Tuning the extinction coefficient at 193 nm of SrBi2O6 (P-31m) by strain along [11-20] under uniaxial stress

Using mBJ in VASP 6.6.1, we search for the strain along [11-20] under uniaxial stress that gives SrBi2O6 (P-31m) an extinction coefficient at 193 nm of 0.794, within 0.007. Before these calculations, the structures were relaxed with a different method, r2SCAN. The settings available for the runs were 0, +1, +2 and +3 %, and no others.

Starting with 0 %, we get 0.658.

With the first run at an extreme setting and its value too low, every remaining setting lies on one side of it. Of these, we take +1 % next, and it gives 0.683.

The direction was right, the step too small. At +2 %, further on, the result is 0.729.

From the last two runs, a linear estimate gives about +3.4 %. We take the nearest available setting, +3 %, and obtain 0.792.

That is close enough to the target of 0.794, and the search stops after four runs.